# Which strain along [001] under uniaxial stress brings the volume per atom of SiGe3Sn2N8 (Cm) to its target value

At what strain along [001] under uniaxial stress does the volume per atom of SiGe3Sn2N8 (Cm) come to 10.60 Å³, within 0.01 Å³? To answer this, we ran calculations with PET-OMAD-S in UPET at a sequence of settings. The calculations could only be carried out at -2.4, -1.2, 0, +1.2 and +2.4 %, so the answer has to be read from these settings.

At 0 %, the first calculation returned 10.74 Å³.

Since stretching a crystal usually gives it more volume, and the value found so far was too high, the search shifted to −2.4 %, where the result was 10.60 Å³. That is close enough to the target of 10.60 Å³, and no further runs were needed.